**Maximum zone-centre phonon frequency without LO shift of AlGa2N3 (P3m1) as a function of strain along [0001] under uniaxial stress**

Target: maximum zone-centre phonon frequency without LO shift of AlGa2N3 (P3m1) equal to 746 cm⁻¹ (tolerance 1 cm⁻¹). Varied: strain along [0001] under uniaxial stress. Method: PBEsol, VASP. Runs exist for 0, +0.8, +1.6 and +2.4 % only. Other settings are not covered.

Starting value: 737 cm⁻¹ at +0.8 %. Too low. To find the direction, the next run is made at +2.4 %, giving 717 cm⁻¹. Fitting a straight line to the last two results puts the target near +0.08 %. The run at 0 %, the closest available setting, gives 746 cm⁻¹. The result matches 746 cm⁻¹ within the tolerance. The search ends after three runs.